### Screening of crystals that contain silicon by electronic permittivity

Of 14 crystals that contain silicon, the one whose electronic permittivity equals 5.7 to within 0.1 is to be identified. Calculations are done singly, with r2SCAN using the unnamed plane-wave code. The geometries were not relaxed in these calculations but taken from an earlier relaxation with PBE. Earlier calculations provide the minimum direct gap for every candidate, as given in the following table.

| candidate | minimum direct gap (eV) |
|---|---|
| Hf3Si3N8 (Imm2) | 1.76 |
| Zr3Si3N8 (Imm2) | 1.64 |
| Si3N4 (P6_3/m) | 5.11 |
| ZnAl6SiN8 (Pm) | 4.35 |
| Si5GeN8 (Pm) | 4.60 |
| Si3Ge3N8 (Imm2) | 2.57 |
| SiGe5N8 (Pm) | 2.71 |
| Si3N4 (P31c) | 5.33 |
| Si3N4 (I-43d) | 4.83 |
| Si2GeN4 (Pm) | 4.13 |
| TiSiC2 (P3m1) | 1.66 |
| ZrSi5N8 (I-4) | 3.79 |
| HfSi5N8 (I-4) | 3.88 |
| Si3Ge3N8 (P-6) | 3.48 |

Earlier results for crystals that contain silicon show that those with a larger minimum direct gap mostly have a lower electronic permittivity. This trend guides the choice of candidates here.

For Hf3Si3N8, the first candidate, the calculation gave 6.7. As the value is too high, the search moved to a larger minimum direct gap, choosing SiGe5N8 (2.71 eV). The calculation gave 4.7. The straight line through the two latest results met the target at a minimum direct gap of about 2.23 eV, and Si3Ge3N8 (Imm2), at 2.57 eV, was the nearest candidate left. It gave 5.7. This identifies the crystal in question, and no further candidates were examined.